Calculations with MACE-MPA-0 in MACE 0.3.16 determine at which pressure the density of SrZrTi2O6 (P4/mmm) comes to 5.498 g/cm³ within 0.010 g/cm³. The available settings are limited to 0, 4, 8 and 12 GPa.

The first run, at 0 GPa, gives 5.205 g/cm³.

So far the result is too low. From physics, pressure raises the density. This points to 4 GPa, and the run gives 5.312 g/cm³.

A linear estimate from the last two runs places the target near 11.0 GPa. We run the closest available setting, 12 GPa, and obtain 5.503 g/cm³.

The search therefore ends after three runs, since the result falls within the tolerance.

The table that follows gives each run described above, in chronological order.

| pressure (GPa) | density (g/cm³) |
|---|---|
| 0 | 5.205 |
| 4 | 5.312 |
| 12 | 5.503 |